We seek the pressure that brings the lattice parameter b of WSnO5 (Pmn2_1) to 3.8260 Å. The tolerance is 0.0020 Å. Calculations use PBEsol in VASP 6.6.1. Calculations are available only at 0, 3, 6 and 9 GPa.

We start at 0 GPa. This gives 3.8583 Å. Because pressure usually shortens the lattice parameters, a result that is too high points to 3 GPa. That setting gives 3.8406 Å. A straight line through the last two points meets the target near 5.5 GPa. We take 6 GPa, the nearest setting, which gives 3.8246 Å. The target is reached within the tolerance. In total, three runs were made.